## Adjusting biaxial strain in the (0001) plane to reach a target maximum zone-centre phonon frequency without LO shift for SrCN2 (R-3m)

Question: at which biaxial strain in the (0001) plane does the maximum zone-centre phonon frequency without LO shift of SrCN2 (R-3m) reach 2039 cm⁻¹, within 1 cm⁻¹? Answered with PBEsol calculations in VASP. Calculations can be done at -1.6, -0.8, 0, +0.8 and +1.6 % only.

Run 1 at 0 % yields 2045 cm⁻¹.

The value is above the target, and the direction is not yet known. Second run at +1.6 % gives 2034 cm⁻¹.

A straight line through the last two runs reaches the target at about +0.87 %. Nearest available setting: +0.8 %, giving 2039 cm⁻¹.

That is near enough to 2039 cm⁻¹, so the search ends after three runs.